**Locating a crystal with a specified density among crystals that contain silicon**

This workflow searches 13 crystals that contain silicon for a density of 8.026 g/cm³, accepting results within 0.200 g/cm³. Each candidate is calculated in turn with SevenNet-l3i5 in SevenNet. The table below gives the known mean atomic mass of every candidate.

| candidate | structure | mean atomic mass (u) |
|---|---|---|
| Mn3Si | Fm-3m | 48.22 |
| AlFe2Co4Si | P4/nmm | 50.31 |
| CaSiB12 | P4/mmm | 14.13 |
| Co2Si | Pnma | 48.65 |
| TiSiO4 | Pmn2_1 | 23.32 |
| Si2SnC3 | P3m1 | 35.15 |
| LaTaSi2O8 | I-4m2 | 42.00 |
| MgZn2Si2GeP6 | Cm | 39.14 |
| Ti3Co2NiSi3 | Amm2 | 44.93 |
| Ni6Pd2Si3Ge | Pm | 60.16 |
| TiNbSi2 | Immm | 49.24 |
| Ti5Si3 | P6_3/mcm | 40.45 |
| Ni2PtRuSi4 | Pm | 65.73 |

The choice of candidate is guided by earlier results for crystals that contain silicon: in these, the mean atomic mass and density mostly rise together, so a higher mean atomic mass points to a higher density.

1. The calculation for TiNbSi2, the first candidate, yields a density of 5.290 g/cm³.
2. Too low. The next choice is Ni2PtRuSi4, whose mean atomic mass of 65.73 u is higher, and it yields 8.087 g/cm³.

As this falls within the tolerance, the search ends with this crystal after two runs.